Using MACE 0.3.16 with MACE-MPA-0+D3(BJ), we search for the share of Hf replaced by Ti at which the lattice parameter a of Hf3SnO8 (P3m1) equals 6.1947 Å to within 0.0200 Å. Calculations can be run only at the settings 0, 33.3, 66.7 and 100 %.

Our starting point is 33.3 %. There the result is 6.2504 Å.

The value is above the target. With only one run we cannot yet tell the direction, so we try 100 % next, which gives 6.0464 Å.

Fitting a straight line to the last two points, we expect the target at roughly 52 %. The closest available choice, 66.7 %, yields 6.1459 Å.

At this point the search stops. The results for 33.3 % and 66.7 %, two adjacent settings, enclose the target of 6.1947 Å, but neither is within the tolerance, and no setting lies between them. Of the two, 66.7 % comes closest with 6.1459 Å. Interpolating linearly, one would expect the target near 51 %.